The goal is a lattice parameter a of 21.235 Å for AlGa7N8 (Cm), within 0.010 Å. We vary the pressure and calculate each setting with r2SCAN in VASP. The workflow accepts only 0, 2, 4, 6 and 8 GPa as settings, so the answer has to come from this list.

The first run, at 2 GPa, gives 21.327 Å.

With the value too high, we turn to 6 GPa, because pressure usually shortens the lattice parameters. This run gives 21.193 Å.

Fitting a straight line to the last two runs puts the target near 4.7 GPa. We take 4 GPa, the closest setting, which yields 21.259 Å.

Between 4 GPa and 6 GPa there is no further setting to try, and neither result falls within the tolerance of the target. The best we have is 4 GPa, which gives 21.259 Å. Interpolating linearly, 21.235 Å would lie at about 4.7 GPa.